### Selection from films that contain aluminium by ionisation energy

Calculations with PBE in GPAW were used to find, among 12 films that contain aluminium, one whose ionisation energy is 5.174 eV, within 0.050 eV. One candidate was calculated at a time. The calculations were done on structures that had previously been relaxed with LDA.

The band gap of each candidate is known from earlier calculations and is listed below.

| candidate | crystal structure | film | band gap (eV) |
|---|---|---|---|
| AlGaSbAs(11-20) | R3m | 4.1 Å | 1.490 |
| Al4As3P(10-10) | – | 14 Å, P at the surface | 1.585 |
| ScAlN2(110) | P4/mmm | 6.4 Å | 1.343 |
| AlGaO3(11-20) | R3c | 7.3 Å | 2.355 |
| AlGa2Sb3(11-20) | P3m1 | 8.6 Å | 0.624 |
| Al2Ga2In2SbAs5(11-20) | – | 8 Å, Sb at the surface | 1.020 |
| AlGaInAs3(11-20) | – | 8 Å, As at the surface | 1.115 |
| AlInAsP(11-20) | R3m | 8.1 Å | 1.311 |
| Al4SbAs3(10-10) | – | 14 Å, Sb at the surface | 0.674 |
| Al2Ga2In2As5N(11-20) | – | 8 Å, N at the surface | 1.020 |
| AlN(10-10) | wurtzite | 5.4 Å | 2.603 |
| Al4As3N(10-10) | – | 14 Å, N at the surface | 1.030 |

Among films that contain aluminium, earlier results indicate that the ionisation energy is mostly higher where the band gap is larger. This served as a guide in the search.

The first calculation was done for Al2Ga2In2As5N(11-20) and gave an ionisation energy of 4.974 eV. Too low, so the search moved to a larger band gap, choosing AlGaInAs3(11-20) at 1.115 eV. It gave 4.970 eV. The rule of thumb did not hold for AlGaInAs3(11-20): its result lies further from the target. So more than the band gap counts, and further candidates were calculated. To bring the result up, AlInAsP(11-20) was taken next, as its band gap of 1.311 eV is larger. It gave 5.203 eV. This lies within the tolerance, and the search was stopped after three runs, with this crystal as the result.